# Search among sheets that contain chlorine for a set energy above the bulk

Search among 9 sheets that contain chlorine for an energy above the bulk of 0.461 J/m², tolerance 0.008 J/m². Method: PET-OMAD-S+D3(BJ) in UPET, one candidate per run. The table lists the mean nearest-neighbour distance for each candidate, from earlier calculations.

```
candidate,form,mean nearest-neighbour distance (Å)
MgCd2Cl6,3 layers,2.52
AlClO,3 layers,2.00
YScCl6,2 layers,2.49
ZrTiN2Cl2,2 layers,2.21
Mg3ICl5,single layer,2.53
MgCdCl4,2 layers,2.51
ZrNCl,single layer,2.31
YCl3,single layer,2.62
LiGaCl4,single layer,2.36
```

Earlier results for sheets that contain chlorine show that a larger mean nearest-neighbour distance mostly goes with a lower energy above the bulk. This guides the choice.

First candidate: LiGaCl4. Its energy above the bulk is 0.273 J/m².

Too low, so we look for a smaller mean nearest-neighbour distance. ZrTiN2Cl2 has 2.21 Å. It gives 0.463 J/m².

That matches the target of 0.461 J/m². This is the crystal sought.